This search goes through 11 crystals of three elements, calculating one formation energy at a time with MACE-MPA-0+D3(BJ) in MACE, until one comes within 0.1000 eV/atom of -2.5490 eV/atom. Before the search begins, the mean atomic mass is known for every candidate. The table lists these values.

| candidate | mean atomic mass (u) |
|---|---|
| MnCdS2 (Cm) | 57.87 |
| ZnSn3O4 (Pmm2) | 60.69 |
| AlHO2 (Pmn2_1) | 15.00 |
| HfTiO4 (P-4m2) | 48.39 |
| Cs2SnSe3 (C2/m) | 103.57 |
| Na5Br2Cl3 (C2/m) | 38.11 |
| Cd3S3O10 (P2_1) | 37.09 |
| Ca4Bi2O (I4/mmm) | 84.90 |
| In2SeS (Pmn2_1) | 85.17 |
| LaYO3 (P3m1) | 55.16 |
| ScGaO3 (P3m1) | 32.54 |

We can narrow the search with a trend seen in earlier results for crystals of three elements: those with a higher mean atomic mass mostly also have a higher formation energy. The search starts with In2SeS, which gives -0.5554 eV/atom. That is too high. Moving to a lower mean atomic mass, we take Cd3S3O10, whose mean atomic mass is 37.09 u. Its result is -1.4913 eV/atom. The value lies above the target. We therefore choose a crystal with a lower mean atomic mass, namely AlHO2 (15.00 u), which gives -2.5159 eV/atom. Since this is close enough to -2.5490 eV/atom, we have found the crystal and stop here after three runs.